# The minimum direct gap of crystals that contain selenium: finding a match to a target

One at a time, 8 crystals that contain selenium are calculated with MS2 in VASP 6.6.1 until one has a minimum direct gap of 2.636 eV, within 0.080 eV. Before these calculations, all structures had been relaxed with r2SCAN.

The table lists the known mean atomic mass of every candidate.

```
candidate  structure  mean atomic mass (u)
Pb2SeS          R-3m                131.36
Ga2BiSe4      P4/nnc                 94.90
HgPbSe2       I4/mcm                141.43
In2BiSe4      P4/nnc                107.79
InAgSe2        I-42d                 95.16
Cd4Te2SeS       P3m1                101.98
Zn2CdSeS2      I-4m2                 64.38
Al2BiSe4      P4/nnc                 82.69
```

The choice is guided by earlier results for crystals that contain selenium: where the mean atomic mass is higher, values of minimum direct gap are mostly lower.

The first result, for InAgSe2, is 0.243 eV.

The value is too low, so Al2BiSe4 is tried next for its lower mean atomic mass of 82.69 u. It gives 2.585 eV.

Being close enough to 2.636 eV, this crystal ends the search.